At which biaxial strain in its plane does the electron affinity of MoTe2 (single layer) reach 3.904 eV, within 0.010 eV? Calculations with PBE in Quantum ESPRESSO 7.5 answer this. Calculations are available only at the following settings: -1, -0.5, 0, +0.5 and +1 %.

A first run at 0 % yields 3.784 eV.

This is too low, and a single run does not show which way to go. So a second run is made at +0.5 %. It gives 3.847 eV.

A straight line through the last two runs reaches the target at about +0.95 %. The nearest available setting is +1 %, which gives 3.909 eV.

With 3.909 eV at +1 %, the target of 3.904 eV is reached, after three runs in all.